The task was to find, by calculation with PBEsol in Quantum ESPRESSO 7.5, the share of Na replaced by Rb at which NaBr (rock salt) has a mean nearest-neighbour distance of 3.415 Å within 0.020 Å. I should say that runs are possible at 0, 25, 50, 75 and 100 % and at nothing in between.

The first setting tried was 50 %, and it gave 3.249 Å. That is too low, and from one run alone it isn't clear which way to go, so the second run was at 75 %. It gave 3.345 Å.

The linear estimate from the two latest runs is about 93 %. At 100 %, the nearest setting available, the result was 3.422 Å. That meets the target within the tolerance, so there was no need to go further. In all, the search used three runs.